### The mean nearest-neighbour distance of crystals of space group R3m and selection of a candidate with the target value

Among 15 crystals of space group R3m, the one with a mean nearest-neighbour distance of 2.660 Å, within 0.030 Å, was sought. The mean nearest-neighbour distance was calculated for one candidate at a time at the r2SCAN level with VASP. The mean atomic mass of each candidate, which is already known, is listed in the following table.

```
candidate,mean atomic mass (u)
SiSn,73
Sc2SeC,45
Al4InP5,38
ZnHg2PbS4,100
AlGa3TlSb5,105
GaBN2,27
ZrTiWC2,69
InB4Sb5,77
TiWGe,101
In2SbP,96
HfGeSnC,95
Sc2ZnO4,31
SnSiO3,39
Ni2MoSi3,50
In2NiCu2Ag3,92
```

The choice of the next candidate was based on earlier results for crystals of space group R3m, according to which a higher mean atomic mass is mostly accompanied by a larger mean nearest-neighbour distance.

The search was started with Sc2SeC, giving 2.250 Å.

As the value was too low, InB4Sb5 was taken next because of its higher mean atomic mass of 77 u. A value of 2.334 Å was obtained.

A crystal with a higher mean atomic mass was required, since the result was too low. For AlGa3TlSb5, with 105 u, the calculation yielded 2.681 Å.

This crystal is therefore the one that was sought, and the search was ended.